Finding the pressure that gives ZrHf4O10 (C2/m) a chosen mean nearest-neighbour distance

For ZrHf4O10 (C2/m), we search for the pressure that brings the mean nearest-neighbour distance to 2.1766 Å, allowing a deviation of 0.0010 Å. All runs use WC in SIESTA 5.4.2. Only the following settings are available for runs: 0, 2.5, 5 and 10 GPa.

At 5 GPa, the starting point, the result is 2.1640 Å. Here pressure usually brings the atoms closer together. With the value so far too low, that places the next run at 0 GPa, and the result there is 2.1766 Å. The value falls within the tolerance, so no further runs are needed. In all, the search took two runs.